# Search over thickness of a film with (100) faces for a target band gap in SnO2 (rutile)

The search described below seeks the thickness of a film with (100) faces at which SnO2 (rutile) has a band gap of 1.284 eV, within 0.020 eV, with every run done with LDA in CP2K. Before these calculations, all structures were relaxed with PBEsol. Runs are available at 4.8, 7.2, 9.5 and 11.9 Å and at no other settings, which means the setting in question can only be one of these.

At 4.8 Å, the first value obtained is 1.668 eV. With the first run placed at an extreme setting and its result too high, the remaining choices all lay on one side of it. The search therefore continued with 7.2 Å, and the result there was 1.467 eV. The change went the right way but fell short, and a run further along, at 11.9 Å, yields 1.287 eV. This satisfies the tolerance, and the search is complete.